The question here is at which biaxial strain in the (001) plane the density of Cd2FeAgTe4 (Cm) reaches 5.547 g/cm³, within 0.006 g/cm³. We answer it with PBE calculations in VASP. Calculations are possible at 0, +1, +2 and +3 %, and at no other settings.

We start at 0 % and get 5.665 g/cm³.

Running +2 % next gives 5.583 g/cm³. This setting was chosen because the value was too high and stretching a crystal usually lowers its density.

Drawing a straight line through the last two points puts the target near +2.9 %. We run at +3 %, the closest setting we can use, and get 5.545 g/cm³.

This meets the target within the tolerance. The search took three runs in total.